This search looked for the biaxial strain in the (11-20) plane that gave Si3N4 (P6_3/m) a band gap of 3.739 eV, within 0.020 eV. The band gap was calculated with PBEsol, using VASP. Runs were possible only at the settings 0, +0.75, +1.5 and +2.25 %, so the calculations were limited to these values.

A first run was made at 0 %. It gave 4.175 eV. With the first result too high at the outermost setting, only one direction was left to search. I then ran +0.75 %, and it gave 4.030 eV.

A straight line through the last two runs reached the target at about +2.26 %. The nearest available setting was +2.25 %, which gave 3.737 eV. As this was close enough to 3.739 eV, the search was finished.